Among 13 crystals that contain oxygen, one with an elastic constant C44 of 52.33 GPa, within 3.00 GPa, is sought. Calculations use PBEsol in the unnamed code, one candidate per run. Known formation energies of the candidates, from earlier calculations, are as follows.

| candidate | structure | formation energy (eV/atom) |
|---|---|---|
| LiPbBO4 | I-4 | -1.72 |
| Ba2ZrPbO6 | P4/mmm | -2.57 |
| ScAl2GaO6 | R3 | -2.89 |
| YGaCO | P6_3mc | -1.39 |
| YInCO | P6_3mc | -1.17 |
| Mg2ZnCdO4 | P-4m2 | -1.93 |
| TaAlO4 | I4_1/amd | -2.90 |
| Ba4CaO5 | I4/m | -2.64 |
| BaSr2Ti3O9 | P-3m1 | -3.24 |
| CdO | wurtzite | -1.02 |
| PdIrO2 | R-3m | -0.38 |
| SrMnSeO6 | P312 | -1.72 |
| YAlCO | P6_3mc | -1.69 |

Within crystals that contain oxygen, earlier results link a higher formation energy to a lower elastic constant C44 in most cases. The selection relies on this.

The search starts with YAlCO, which gives 107.82 GPa.

The last value is too high. Moving to a higher formation energy, the next candidate is CdO, with -1.02 eV/atom. It gives 17.93 GPa.

From a straight line through the two latest results, the target corresponds to a formation energy of about -1.28 eV/atom. The next candidate is YGaCO, at -1.39 eV/atom, with a result of 87.97 GPa.

Joining the last two results by a straight line gives a formation energy of roughly -1.20 eV/atom for the target. The closest candidate left is YInCO, with -1.17 eV/atom. It gives 54.09 GPa.

This crystal satisfies the requirement, so no further candidates are checked. Total: four runs.